Searching crystals of four elements for a target shear modulus

Our task is to find, among 14 crystals of four elements, a crystal with a shear modulus of 30.1 GPa, within 3.0 GPa. Each candidate gets its own SevenNet-l3i5 calculation in SevenNet.

Earlier calculations tell us the mean nearest-neighbour distance of all the candidates. Let us write them down.

| candidate | mean nearest-neighbour distance (Å) |
|---|---|
| SiGePbC (R3m) | 2.270 |
| TiNbAlC (P-6m2) | 2.326 |
| LaTa2CuO7 (I-4m2) | 2.036 |
| Nb4TlO5F (P4/mmm) | 2.208 |
| Cd2Cu2SeS3 (Cm) | 2.372 |
| Ba3MgP2O (P4/mmm) | 2.578 |
| Na2LiRh3O6 (C2/m) | 2.149 |
| HfNb2V2N5 (I4mm) | 2.104 |
| Y2TaNbO8 (C2) | 1.978 |
| KAgMo2C2 (P-6m2) | 2.343 |
| RbLaZr2O6 (P4/mmm) | 2.259 |
| LaGaAu2O4 (C2/m) | 2.059 |
| Cd7Te2Se2S3 (Imm2) | 2.646 |
| Y4AsClO4 (C2/m) | 2.383 |

Here the mean nearest-neighbour distance helps us. For crystals of four elements, earlier results show that a larger mean nearest-neighbour distance mostly means a lower shear modulus, so we pick candidates accordingly. Our first calculation, for Ba3MgP2O, gives a shear modulus of 14.6 GPa. Too low. We move to a smaller mean nearest-neighbour distance and take Y4AsClO4, whose mean nearest-neighbour distance is 2.383 Å. It gives 29.0 GPa. That is the one we want, so we stop the search after two runs.